Searching crystals of space group Fm-3m for a target maximum zone-centre phonon frequency without LO shift

Which of 9 crystals of space group Fm-3m has a maximum zone-centre phonon frequency without LO shift of 284 cm⁻¹, within 10 cm⁻¹? We calculate the maximum zone-centre phonon frequency without LO shift one candidate at a time with PET-MAD-S 1.6 in UPET. Here are the candidates together with their known mean atomic mass.

```
candidate  mean atomic mass (u)
Li3WCl6                    41.7
K2TlWF6                    58.0
Na2ScInF6                  32.0
Li3WF6                     31.9
Li3WBr6                    68.4
Na2ScAuF6                  40.2
ScPb2BiS6                  86.1
K3Bi                       81.6
InPt7                     185.0
```

Earlier results for crystals of space group Fm-3m show that those with a higher mean atomic mass mostly have a lower maximum zone-centre phonon frequency without LO shift. We use this to guide the choice.

Our first calculation is for Na2ScInF6, and it gives a maximum zone-centre phonon frequency without LO shift of 514 cm⁻¹. That is too high, so the next candidate should have a higher mean atomic mass: K3Bi, with 81.6 u. It gives 113 cm⁻¹. From a straight line through the last two points, the target should sit at a mean atomic mass of about 60.4 u. K2TlWF6, at 58.0 u, is the closest one left and gives 507 cm⁻¹. A linear estimate from the last two results points to a mean atomic mass near 71.4 u. Among those left, Li3WBr6 is closest with 68.4 u, and its result is 254 cm⁻¹. After four runs, the search ends without a match. Judging by the results so far and the rule that guided the search, the crystal we want should have a mean atomic mass between 58.0 u and 68.4 u, but none of the untried candidates falls in that range. The closest result came from Li3WBr6, at 254 cm⁻¹.